Candidates among films that contain carbon for a required electron affinity

Calculations with HSE06@PBE in GPAW 26.7.0 were performed for one candidate at a time, in order to identify among 13 films that contain carbon one whose electron affinity is 2.0 eV, within 0.1 eV. Relaxation of the crystal structures had been carried out with PBE before these calculations. The following table gives the band gap of the candidates, taken from earlier calculations.

| candidate | crystal structure | film | band gap (eV) |
|---|---|---|---|
| Cs2TeC2SN2(100) | – | 8 Å, Te at the surface | 4.34 |
| Na4ZrCO6(100) | C2 | 9.3 Å | 4.35 |
| SrHfCO(11-20) | R3m | 3.4 Å | 1.25 |
| SiC(10-10) | P6_3mc | 10.7 Å, H-capped | 3.57 |
| MgC2(001) | I4/mmm | 11.3 Å | 3.66 |
| Cs2PdC2(11-20) | P-3m1 | 5.7 Å | 1.74 |
| Al2TeC(11-20) | R3m | 9.2 Å | 1.22 |
| CaPbB4C4(100) | I422 | 10.8 Å | 1.04 |
| SnC(110) | zinc blende | 7.2 Å, H-capped | 2.86 |
| Al2CO(11-20) | P-6m2 | 5.2 Å | 2.63 |
| Li3LaSeC(11-20) | P3m1 | 8.1 Å | 1.76 |
| Si3GeC2(110) | C222_1 | 13.7 Å | 1.17 |
| SiGe2Sn3C6(010) | Cm | 15.3 Å | 1.20 |

Among films that contain carbon, a larger band gap has been found in earlier results to go mostly with a smaller electron affinity, and the choice of candidates was guided accordingly.

1. First, Al2CO(11-20) was calculated, yielding an electron affinity of 2.8 eV.
2. The target having been exceeded, SiC(10-10) was chosen for its larger band gap of 3.57 eV. Its calculation gave 2.0 eV.

With this, the sought crystal was found after two runs in total.